Biaxial strain in the (0001) plane as a handle on the maximum zone-centre phonon frequency without LO shift of AlGaIn2O6 (R3)

At which biaxial strain in the (0001) plane does the maximum zone-centre phonon frequency without LO shift of AlGaIn2O6 (R3) come to 665.44 cm⁻¹, within 3.00 cm⁻¹? Calculations with PBE in VASP answer this. For this exercise, the available settings are limited to -3, -2, -1 and 0 %.

At −2 %, the first run gives 657.02 cm⁻¹. Next, to find out which way to move from a value that is too low, we run at −1 %: 643.17 cm⁻¹. From a linear estimate based on the last two runs, the target lies near −2.6 %. The closest setting we can use is −3 %, giving 671.05 cm⁻¹. Since 665.44 cm⁻¹ lies between the results for the adjacent settings −3 % and −2 %, and neither is within the tolerance, no available setting fits. The best we can report is −3 %, giving 671.05 cm⁻¹. Linear interpolation between the two suggests about −2.6 %.